Calculations with r2SCAN in VASP are used to find at which pressure the maximum zone-centre phonon frequency without LO shift of KLuS2 (R-3m) equals 288.97 cm⁻¹, within 0.50 cm⁻¹. Calculations are available only at 0, 0.5, 1 and 2 GPa.

The search begins at 0 GPa, which gives 286.41 cm⁻¹. The search began at the end of the range of settings, where the result came out too low. This leaves settings on one side only. With 1 GPa the calculation gives 291.68 cm⁻¹. Drawing a straight line through the last two results puts the target near 0.49 GPa. The run is made at 0.5 GPa, the nearest available setting, and gives 289.02 cm⁻¹. That is close enough to the target of 288.97 cm⁻¹, and the search stops here.